Finding a target minimum direct gap among crystals of four elements

The task is to find, among 12 crystals of four elements, one with a minimum direct gap of 6.367 eV, to within 0.100 eV. Each candidate is calculated separately with HSE06@PBE in GPAW 26.7.0. Before these calculations, the structures had been relaxed with another method, PBEsol. Each candidate's mean atomic mass is known from the start and appears in the following table.

| candidate | structure | mean atomic mass (u) |
|---|---|---|
| ZnCd3Se3S | Cm | 83.9 |
| Ge6Te3Se2S | C2/m | 84.0 |
| CsCdAs3O6 | R3 | 51.5 |
| Al4Sb2AsP | I-42m | 57.2 |
| ZnCd3Te2Se2 | Pm | 102.0 |
| HfAg2MoO6 | R-3 | 58.6 |
| K2Be2SbAs | P-6m2 | 48.8 |
| YAl2InO6 | R32 | 35.4 |
| Zr2SiGeO8 | I-4 | 34.3 |
| CaZn2Cd3S6 | P3m1 | 58.4 |
| ZrSiGeN4 | I2_12_12_1 | 35.4 |
| CsAg2PS4 | I-42m | 63.5 |

For crystals of four elements, previous results suggest a simple guide: where the mean atomic mass is higher, the minimum direct gap is mostly smaller. The candidates are picked with this in mind.

The search starts with ZnCd3Te2Se2, which gives 1.168 eV. That is too low, so the next candidate has a lower mean atomic mass: YAl2InO6, with 35.4 u. It gives 3.951 eV. The value is too low. A lower mean atomic mass should help, so Zr2SiGeO8 (34.3 u) is next. Its result is 6.381 eV. This is close enough to 6.367 eV, so this crystal is the answer to the search.